# Selecting one of the crystals that contain magnesium by its effective electron mass

Among 9 crystals that contain magnesium, I searched for one whose effective electron mass equals 0.09 mₑ to within 0.01 mₑ, using PBE+D3(BJ) calculations in CP2K, one candidate at a time. Before these calculations, I relaxed all structures with r2SCAN.

Each candidate's band gap was already available from earlier calculations. I list them here.

<table>
<tr><th>candidate</th><th>structure</th><th>band gap (eV)</th></tr>
<tr><td>Mg3TeSeS</td><td>P3m1</td><td>1.5</td></tr>
<tr><td>Mg2Cd4Te5S</td><td>Cm</td><td>0.9</td></tr>
<tr><td>MgCd2Te3</td><td>Imm2</td><td>1.1</td></tr>
<tr><td>Sr2MgPb2O7</td><td>P-42_1m</td><td>1.6</td></tr>
<tr><td>MgCd2TeS2</td><td>Cc</td><td>1.2</td></tr>
<tr><td>MgAlInO4</td><td>Imma</td><td>2.7</td></tr>
<tr><td>MgCd2S3</td><td>Imm2</td><td>1.7</td></tr>
<tr><td>Mg2ZnCd2HgTe6</td><td>C2</td><td>0.8</td></tr>
<tr><td>Mg2Ge3O8</td><td>C2/m</td><td>3.3</td></tr>
</table>

For crystals that contain magnesium, earlier calculations show that the effective electron mass mostly rises with the band gap: a larger band gap usually comes with a larger effective electron mass. This guided my choice. The effective electron mass of Sr2MgPb2O7, the first candidate, is 0.38 mₑ. Since the result exceeds the target, the next candidate has a smaller band gap. I took Mg2ZnCd2HgTe6 (0.8 eV) and obtained 0.07 mₑ. Linearly, the last two results suggest a band gap of roughly 0.9 eV. The nearest remaining candidate, Mg2Cd4Te5S (0.9 eV), gives 0.10 mₑ. For Mg2Cd4Te5S, I obtain 0.10 mₑ, which satisfies the target after three runs.